Picking a crystal by minimum direct gap among crystals that contain selenium

The question is which of 14 crystals that contain selenium has a minimum direct gap of 2.35 eV, within 0.09 eV. I calculated the minimum direct gap with HSE06@PBE in GPAW, one candidate at a time. Structural relaxation was done separately, with PBEsol, before any of these values were calculated.

For each candidate, the mean atomic mass is already available:

| candidate | mean atomic mass (u) |
|---|---|
| Y3AgTeSeS3 (P-6) | 75.3 |
| Sn2SeS (Pmn2_1) | 87.1 |
| NaLiGa2Se4 (C222_1) | 60.7 |
| ZnSnSeS (R3m) | 73.8 |
| K2PdSe2 (Immm) | 68.5 |
| ZrSnSe4 (I-4) | 87.6 |
| Mg2Cd2TeSe3 (P3m1) | 79.7 |
| CaZnSeS (R3m) | 54.1 |
| Al2CdTe2Se2 (C2) | 82.8 |
| Mg4Se3S (Pm) | 45.8 |
| Cd4HgSe5 (I-4) | 104.5 |
| AlHSe2 (Pnma) | 46.5 |
| Ca4Te3Se (P-4m2) | 77.8 |
| ZnCd3Se3S (Cm) | 83.9 |

The earlier results for crystals that contain selenium point to a trend: a higher mean atomic mass mostly goes along with a smaller minimum direct gap. That's what guides the choice here.

Starting with CaZnSeS, the calculated minimum direct gap is 2.62 eV.

Since the result is above the target, I picked a crystal with a higher mean atomic mass, NaLiGa2Se4 with 60.7 u, and got 2.82 eV.

NaLiGa2Se4 went in the opposite direction to what the mean atomic mass suggested, so the mean atomic mass is only a rough guide. Since the result is above the target, I picked a crystal with a higher mean atomic mass, ZnSnSeS with 73.8 u, and got 1.65 eV.

Drawing a straight line through the previous two points, the target should be near a mean atomic mass of 66.0 u. The nearest remaining candidate is K2PdSe2, at 68.5 u, which gives 2.38 eV.

It's within the tolerance, so this is the one. Total: four runs.